## Selection by effective electron mass from crystals that contain aluminium

I ask which of 11 crystals that contain aluminium has an effective electron mass of 0.438 mₑ, within 0.040 mₑ, and calculate the effective electron mass for one candidate at a time with AM05 in SIESTA 5.4.2. The structures used here had been relaxed beforehand with PBEsol, not with the method of the calculations themselves.

I list the band gap of each candidate as found in earlier calculations.

| candidate | structure | band gap (eV) |
|---|---|---|
| Al2GaSb2As | I-4m2 | 0.50 |
| ScAl2GaN4 | R-3m | 1.18 |
| Al2GaIn2As5 | R3m | 0.31 |
| BaAlGaCl2O3 | P-62c | 3.20 |
| SrHfAl2O6 | Imm2 | 4.01 |
| Al2GaIn3N6 | P31m | 0.89 |
| AlGaO3 | C2/m | 3.25 |
| Y3AlO6 | R3 | 4.67 |
| AlGa2In3N6 | P31m | 0.67 |
| ScAlInN3 | Imm2 | 1.82 |
| CaHfAl2O6 | Imm2 | 4.12 |

The choice is guided by a trend seen earlier for crystals that contain aluminium. Where the band gap is larger, the effective electron mass is mostly larger as well. A first calculation, for Al2GaSb2As, gives an effective electron mass of 0.065 mₑ. To bring the value up I take ScAlInN3, whose band gap of 1.82 eV is larger. It yields 0.499 mₑ. From the last two results, a straight line points to a band gap of about 1.63 eV. I take ScAl2GaN4, whose band gap of 1.18 eV is the closest remaining, and get 0.448 mₑ. This crystal fits 0.438 mₑ, and it ends the search after three runs.